## Finding a crystal with a given surface energy among films with (11-20) faces

The question was which of 12 films with (11-20) faces had a surface energy of 0.789 J/m², within 0.100 J/m². We calculated the surface energy one candidate at a time, with LDA in VASP 6.6.1. Here is the mean nearest-neighbour distance for each candidate, as known from earlier calculations.

```
candidate         crystal structure   film  mean nearest-neighbour distance (Å)
BeSnAs2(11-20)                  R3m  5.9 Å                               2.3184
Pb2SeS(11-20)                   R3m  6.3 Å                               2.6764
AgAuSeS(11-20)                  R3m  4.0 Å                               2.3658
MnTe(11-20)               NiAs type  4.0 Å                               2.5509
HfNbCN(11-20)                   R3m  9.4 Å                               2.1280
ScInCu2O4(11-20)              P-3m1  6.4 Å                               1.8536
GaInTe2(11-20)                 R-3m  8.3 Å                               2.7749
TaMoC2(11-20)                 P-6m2  8.8 Å                               2.1016
SrCuAgSi(11-20)                 R3m  6.3 Å                               2.5183
Li5InTl(11-20)                  R3m  9.1 Å                               2.6986
BaCa2Sb2(11-20)               P-3m1  5.1 Å                               3.0821
CsICl2(11-20)                  R-3m  9.0 Å                               2.7607
```

We relied on a trend from earlier results for films with (11-20) faces: a larger mean nearest-neighbour distance mostly came with a lower surface energy. The search began with AgAuSeS(11-20), at 0.254 J/m². The value was too low. Next came HfNbCN(11-20), a crystal with a smaller mean nearest-neighbour distance (2.1280 Å), and it gave 3.307 J/m². Going by a straight line through the two latest results, we wanted a mean nearest-neighbour distance near 2.3241 Å. That pointed to BeSnAs2(11-20), with 2.3184 Å, which gave 0.827 J/m². This was the crystal we wanted, so we stopped there.